The question in this section is which of 12 films that contain gallium has a minimum direct gap of 0.745 eV, to within 0.060 eV. The minimum direct gap was calculated one candidate at a time with r2SCAN in VASP.

Values of the mean nearest-neighbour distance from earlier calculations are available for all the candidates and are listed in the table.

```
candidate,crystal structure,film,mean nearest-neighbour distance (Å)
Ga2SbAs(11-20),P3m1,6.2 Å,2.4880
Ga5As4P(100),Imm2,7.9 Å,2.3943
GaTlSe2(100),I4/mcm,11.9 Å,2.6332
GaAgSe2(110),I-42d,6.3 Å,2.4132
Al2GaSb3(11-20),P3m1,6.5 Å,2.6594
Ga2InAs2P(100),Imm2,4.1 Å,2.3740
Al3Ga2Sb4P(11-20),R3m,6.4 Å,2.5614
GaInP2(11-20),R3m,4.0 Å,2.3405
Ga5P4N(100),Imm2,7.4 Å,2.1627
GaIn3Sb2As2(010),Cm,4.4 Å,2.5657
Ga2Te5(100),I4/m,11.8 Å,2.6679
Al3GaBiAs3(11-20),R3m,4.1 Å,2.4327
```

In earlier results for films that contain gallium, the mean nearest-neighbour distance and the minimum direct gap mostly move in opposite directions, with a larger mean nearest-neighbour distance going with a smaller minimum direct gap, and this guided the choice. The first candidate is Ga5As4P(100), and its minimum direct gap comes out as 1.353 eV. Since the result is too high, I moved to Al3Ga2Sb4P(11-20), whose mean nearest-neighbour distance is larger at 2.5614 Å, and this gives 0.429 eV. A linear estimate based on the last two results suggests a mean nearest-neighbour distance of about 2.5043 Å. Of the remaining crystals, Ga2SbAs(11-20) (2.4880 Å) lies nearest to this, and its result is 1.182 eV. The search therefore ended without a match. On the basis of the results so far and the rule guiding the search, the crystal being sought should have a mean nearest-neighbour distance between 2.4880 Å and 2.5614 Å, yet none of the untried candidates falls within that range. The closest result was that of Al3Ga2Sb4P(11-20), at 0.429 eV.